Finding a crystal with a given minimum direct gap among crystals that contain sulfur

The question here is which of 13 crystals that contain sulfur has a minimum direct gap of 1.438 eV, within 0.060 eV. The minimum direct gap is calculated with r2SCAN in VASP, one candidate at a time. The crystal structures were relaxed beforehand with a different method, PBE. Before the search, we already know the mean atomic mass of each candidate, as listed below.

| candidate | structure | mean atomic mass (u) |
|---|---|---|
| MgS | P6_3mc | 28.18 |
| HfPtSe2S2 | Imm2 | 99.27 |
| Zn2SeS | P6_3mc | 60.45 |
| GeSnTeS | R3m | 87.75 |
| LiAuS2 | C2/c | 67.01 |
| NaLi4Ag3S4 | P-43m | 41.88 |
| GaInTeS | Pm | 86.05 |
| ZnCd3S4 | P-43m | 66.36 |
| AlGa3S6 | Cm | 42.85 |
| La2Se2S | P-6m2 | 93.56 |
| Zn5Se2S3 | R3m | 58.10 |
| Sn2Pb3SeS4 | Cm | 106.62 |
| HfSnS4 | I4_1/a | 70.91 |

We rely on a trend seen in earlier results for crystals that contain sulfur. Those with a higher mean atomic mass mostly have a smaller minimum direct gap. We start with Sn2Pb3SeS4. Its minimum direct gap is 0.300 eV. Too low. Moving to a lower mean atomic mass, the search takes GaInTeS, at 86.05 u, which returns 1.420 eV. So this is the crystal that was looked for, and no further candidates need to be checked.